This section seeks, among 15 crystals of space group C2/m, one whose volume per atom is 16.39 Å³ within 0.80 Å³. Each candidate is calculated in turn with PBE in VASP 6.6.1.

For all candidates, the known mean atomic mass is given in the following table.

| candidate | mean atomic mass (u) |
|---|---|
| Sc2GaInCd2O8 | 44.8 |
| BaMn8P4 | 53.9 |
| TaNbV2O8 | 42.0 |
| Nb4C3N2 | 48.4 |
| Mg6ZnSnSe8 | 60.1 |
| La5Ho2Mn4C9 | 67.6 |
| Sm2Mn2Al2Fe13 | 62.7 |
| Zr3NiSi3 | 59.5 |
| TaNO | 70.3 |
| BaZrSb6 | 119.9 |
| Fe3Ni5Pt2 | 85.1 |
| Ca4SbPI2 | 70.9 |
| AgPSe2 | 74.2 |
| DyCo3As2 | 81.5 |
| BaHfAu8Sb4 | 169.9 |

Earlier results for crystals of space group C2/m show that those with a higher mean atomic mass mostly have a larger volume per atom. This guides the choice among the candidates. For Ca4SbPI2, the first candidate, the volume per atom comes out as 32.76 Å³. Too high a result points to a lower mean atomic mass, and TaNbV2O8, at 42.0 u, is calculated next, yielding 11.22 Å³. According to a linear estimate from the last two results, the target lies at a mean atomic mass of about 48.9 u. Among those left, Nb4C3N2 is nearest (48.4 u) and gives 12.68 Å³. Next comes La5Ho2Mn4C9, chosen for its higher mean atomic mass of 67.6 u because the last result was too low, and it yields 16.59 Å³. La5Ho2Mn4C9 meets the target with 16.59 Å³, after four runs.